Which of the 10 crystals of space group I4_1/a reaches a minimum direct gap of 0.95 eV, within 0.20 eV? The candidates are calculated in turn with r2SCAN, using GPAW. For each candidate, the formation energy has already been calculated. These values are collected in the following table.

```
candidate  formation energy (eV/atom)
ZrGeO4                          -2.80
SrMoO4                          -2.79
ScTaO4                          -3.42
BaMoO4                          -2.77
BaMoSe4                         -1.00
BaMoS4                          -1.22
SrMoSe4                         -0.93
CaZnF4                          -3.39
SrMoS4                          -1.16
WPbO4                           -2.10
```

In earlier results for crystals of space group I4_1/a, the formation energy and the minimum direct gap mostly move in opposite directions: a higher formation energy goes with a smaller minimum direct gap. This is used to select the next candidate.

The first candidate is ScTaO4, and its minimum direct gap comes out as 4.59 eV. The value is above the target, which points to a higher formation energy. Accordingly, BaMoS4 (formation energy -1.22 eV/atom) is calculated and gives 1.35 eV. The last two results indicate, by a linear estimate, a formation energy of roughly -0.95 eV/atom. Among those left, SrMoSe4 with -0.93 eV/atom is nearest, and its result is 0.59 eV. From the last two results, a linear estimate places the target near a formation energy of -1.07 eV/atom. BaMoSe4, with -1.00 eV/atom, is the nearest candidate left and gives 0.86 eV. This agrees with the target of 0.95 eV within the tolerance, which identifies the crystal sought after four runs.